**Crystals that contain indium: screening for a target band gap**

Target for this search: a band gap of 1.212 eV, within 0.070 eV, among 11 crystals that contain indium. The candidates are calculated one by one with B3LYP in PySCF. The crystal structures were relaxed beforehand with PBEsol.

The candidates and their known values of the mean atomic mass are listed below.

```
candidate           mean atomic mass (u)
InP (wurtzite)                      72.9
AlIn3As4 (I-42m)                    83.9
Al3InP4 (P-43m)                     40.0
Ga2InAs3 (P3m1)                     79.8
AlIn3P4 (I-42m)                     61.9
AlGaIn2N4 (P-42m)                   47.8
ScInN2 (P-4m2)                      46.9
AlIn3Sb4 (I-42m)                   107.3
AlGaIn2Sb4 (P-42m)                 101.7
AlGaIn2As4 (P-42m)                  78.3
InN (wurtzite)                      64.4
```

The choice is guided by a trend seen in earlier results for crystals that contain indium: where the mean atomic mass is higher, the band gap is mostly smaller.

For InP, the first candidate, the calculation gave 1.790 eV.

The value lies above the target. The next calculation was for AlIn3As4, which has a higher mean atomic mass (83.9 u), and the result was 1.206 eV.

The result matches the target of 1.212 eV, so this is the crystal that was looked for. The search took two runs.